Which of 11 crystals with the antifluorite structure has a shear modulus of 21.51 GPa, within 2.00 GPa? The shear modulus is calculated for one candidate at a time with MACE-MPA-0 in MACE 0.3.16. Earlier calculations give the mean nearest-neighbour distance of each candidate:

```
candidate,mean nearest-neighbour distance (Å)
Al2Ir,2.55
Ga2Au,2.69
Rh2P,2.39
Pt2Si,2.48
Al2Pt,2.57
Mg2Pt,2.71
Li2Te,2.82
Rh2As,2.47
Al2Cu,2.51
Al2Co,2.43
Li2O,2.02
```

For crystals with the antifluorite structure, previous results link a larger mean nearest-neighbour distance to a lower shear modulus in most cases, which informs the next choice.

The first candidate is Rh2As, with a calculated shear modulus of 81.70 GPa. Too high. The next choice is Li2Te, whose mean nearest-neighbour distance is larger at 2.82 Å. It yields 20.81 GPa. The target value 21.51 GPa is met by this crystal, and the search stops.